The question here is at which biaxial strain in the (001) plane the mean nearest-neighbour distance of NbRuPb2O6 (P4/mmm) reaches 2.1628 Å, within 0.0010 Å, and we answer it with MACE-MPA-0 calculations in MACE. What we have to work with is a fixed set of settings, namely -2, -1, 0, +1 and +2 %.

First we try +2 %. That gives 2.1664 Å. The value so far is too high, and since stretching a crystal usually moves its atoms apart, the next setting to try is +1 %, which gives 2.1628 Å. That is close enough, and with two runs made the search is finished.